Finding a crystal with a given maximum zone-centre phonon frequency without LO shift among crystals with the half-Heusler structure

The candidates are 9 crystals with the half-Heusler structure. The goal is a maximum zone-centre phonon frequency without LO shift of 251 cm⁻¹, within 10 cm⁻¹. We calculate the maximum zone-centre phonon frequency without LO shift of one candidate after another, with PBEsol in VASP. Earlier calculations provide the mean nearest-neighbour distance. The table shows it for each candidate.

| candidate | mean nearest-neighbour distance (Å) |
|---|---|
| LiHgN | 2.351 |
| InTlPt | 2.808 |
| TaRuSb | 2.651 |
| MgHgSb | 2.946 |
| TaFeSb | 2.550 |
| LiZnN | 2.104 |
| LiCdN | 2.300 |
| TiNF | 2.111 |
| LuNiBi | 2.733 |

Earlier results for crystals with the half-Heusler structure help here. In these, the maximum zone-centre phonon frequency without LO shift is mostly lower when the mean nearest-neighbour distance is larger.

Start with LiCdN. The result is 339 cm⁻¹. The value is too high. A larger mean nearest-neighbour distance should help, so we try TaFeSb (2.550 Å). It gives 278 cm⁻¹. Draw a straight line through the last two results. It meets the target at a mean nearest-neighbour distance of about 2.661 Å. So we try TaRuSb, whose mean nearest-neighbour distance is 2.651 Å. It gives 235 cm⁻¹. Step back over the results. The rule and the values so far bound the mean nearest-neighbour distance from 2.550 Å to 2.651 Å. No untried candidate fits inside these bounds. Best value reached: 235 cm⁻¹, for TaRuSb. Runs made in total: three runs.